The aim was to find the pressure at which the mean nearest-neighbour distance of Hf (hcp) reached 3.0613 Å, within 0.0020 Å. This was determined by calculations with LDA in GPAW 26.7.0. The available settings were limited to 0, 1.5, 3, 4.5 and 6 GPa, and no runs were made at other values.

The first run, at 1.5 GPa, gave 3.0507 Å. It was known that pressure usually brings the atoms closer together. As the value was too low, 0 GPa was chosen next, and it gave 3.0621 Å. This lay within the tolerance, and no further settings were tried. Interpolating between the runs, exactly 3.0613 Å would have been reached at about 0.11 GPa.